# Worked example: which biaxial strain in the (001) plane yields the wanted volume per atom for V3Si (Pm-3n)

Our target is a volume per atom of 12.875 Å³ for V3Si (Pm-3n), with a tolerance of 0.008 Å³. The quantity to vary is the biaxial strain in the (001) plane. Calculations are done with r2SCAN in the unnamed code. The calculations are limited to the settings 0, +0.5, +1 and +1.5 %.

Start with a run at 0 %. This gives 12.796 Å³. Physics helps here: stretching a crystal usually gives it more volume. The current value is too low. So we move to +1 %. Its result is 12.879 Å³.

The result agrees with the target 12.875 Å³ within the tolerance. We stop after two runs. For exactly 12.875 Å³, interpolation between the runs suggests about +0.952 %.